# Finding the biaxial strain in the (0001) plane at which GeC (wurtzite) reached a chosen minimum direct gap

For GeC (wurtzite), we looked for the biaxial strain in the (0001) plane at which the minimum direct gap was 3.9 eV, give or take 0.1 eV. We ran G0W0@PBE in VASP 6.6.1 at one setting after another. We did not relax the structures in this step. They had already been relaxed with PBEsol. We restricted ourselves to -2.25, -1.5, -0.75 and 0 %, because no calculations could be carried out at any other setting.

At −1.5 %, the first calculation gave 4.4 eV.

The result was too high. With only one point we could not know which way to go, so a second run at 0 % followed. It gave 3.9 eV.

This was within the tolerance, so the search stopped here.